We look for a crystal among 10 gallium-doped crystals that contain oxygen with a change in volume per atom of 1.11 %. A deviation of up to 0.10 % is accepted. Each candidate is calculated separately with the unnamed code at the HSE06 level.

The table below shows the distance to the site's neighbours for each candidate. These values come from earlier calculations.

```
candidate  crystal structure                      defect  mean distance to neighbours (Å)
AlBiO3                   R3c  Ga-doped, cell of 40 atoms                           1.9816
CdSiSnO5                C2/c  Ga-doped, cell of 32 atoms                           1.8293
Y2Si2O7               P2_1/m  Ga-doped, cell of 44 atoms                           1.8089
Cd2SnO4                 Pbam  Ga-doped, cell of 28 atoms                           2.1591
Cu2GeO4             I4_1/amd  Ga-doped, cell of 28 atoms                           1.8617
In2Si2O7               Fd-3m  Ga-doped, cell of 44 atoms                           1.9628
CaTiGeO5                C2/c  Ga-doped, cell of 32 atoms                           1.8355
YAl3B4O12                R32  Ga-doped, cell of 40 atoms                           1.7600
ZnWO4                   P2/c  Ga-doped, cell of 24 atoms                           2.0355
In2CdO4               spinel  Ga-doped, cell of 56 atoms                           2.0341
```

The choice is guided by earlier results for gallium-doped crystals that contain oxygen. They show that a larger distance to the site's neighbours mostly comes with a smaller change in volume per atom.

For Ga-doped YAl3B4O12, the first candidate, we get 2.60 %. Too high. We move to a larger distance to the site's neighbours and try Ga-doped Cu2GeO4 (1.8617 Å). The result is -0.11 %. A straight line through the last two points hits the target near a distance to the site's neighbours of 1.8159 Å. The best remaining match is Ga-doped Y2Si2O7, at 1.8089 Å. Its result is 1.72 %. A linear estimate from the last two points suggests a distance to the site's neighbours near 1.8265 Å. The closest remaining crystal is Ga-doped CdSiSnO5, at 1.8293 Å. The result is 1.76 %. The rule of thumb fails for Ga-doped CdSiSnO5. Its result moved away from the target, so the distance to the site's neighbours is not the whole story. Since the value is too high, we look for a larger distance to the site's neighbours. Ga-doped CaTiGeO5 has 1.8355 Å. It gives 1.18 %. This crystal meets the target of 1.11 % within the tolerance. We stop here, after five runs.